Which of the crystals of space group P31m that contain sulfur has the wanted band gap

We search 14 crystals of space group P31m that contain sulfur for one whose band gap equals 0.89 eV within 0.07 eV. Each candidate in turn gets a calculation with PBE in VASP. Earlier calculations give the formation energy of each candidate, as the following table lists.

```
candidate      formation energy (eV/atom)
Cd3Hg3TeSe2S3                      -0.367
Zn3Hg3Te2Se3S                      -0.372
Zn6Te3Se2S                         -0.555
Mg3Cd3TeS5                         -0.954
ZnCd5S6                            -0.658
Mg2Zn3SnSe3S3                      -0.766
Mg2Zn3CdSe3S3                      -0.872
Mg3Cd3Te2SeS3                      -0.833
Mg3Cd3TeSe2S3                      -0.899
Zn6Te3SeS2                         -0.555
Ge6Sn3Te3SeS5                      -0.209
Mg3Cd3Te5S                         -0.722
Mg3Cd3Se5S                         -0.951
Mg3Cd3SeS5                         -1.010
```

Earlier results for crystals of space group P31m that contain sulfur guide the search. In these crystals, the band gap is mostly smaller when the formation energy is higher.

The search starts with Zn6Te3SeS2, whose band gap comes out as 0.32 eV. Since the value is too low, we choose Mg3Cd3Te2SeS3, with a lower formation energy of -0.833 eV/atom. The calculation gives 1.02 eV. A straight line through the last two results puts the target at a formation energy of about -0.781 eV/atom. Among the crystals left, Mg2Zn3SnSe3S3 comes nearest with -0.766 eV/atom, and it gives 0.85 eV. With this result, the search has found the crystal it needs.